Which of 9 crystals that contain tin has a minimum direct gap of 1.92 eV, within 0.20 eV? I calculate the minimum direct gap one candidate at a time with revPBE in FLEUR MaX-R8.1. All calculations start from structures relaxed with PBEsol. Below, I list the known mean atomic mass of every candidate.

| candidate | mean atomic mass (u) |
|---|---|
| ZrHfSn2O6 (Fm-3m) | 60.31 |
| Si3Ge5Sn2 (I-4m2) | 68.48 |
| Sr2HfSnO6 (I4/m) | 56.84 |
| TiSnPb2O6 (P4/mmm) | 67.70 |
| Sr2HfSnO6 (Fm-3m) | 56.84 |
| GeSnSeS (R3m) | 75.59 |
| BaSrZrSnO6 (F-43m) | 53.09 |
| Sr2ZrSnO6 (P4/mmm) | 48.12 |
| SnO2 (rutile) | 50.24 |

Earlier results for crystals that contain tin show that those with a higher mean atomic mass mostly have a smaller minimum direct gap. I use this to guide the choice. I start with BaSrZrSnO6, which gives 4.48 eV. The result is above the target. Next is TiSnPb2O6, whose mean atomic mass is higher at 67.70 u. It gives 1.87 eV. This is the crystal I was looking for, so the search ends here.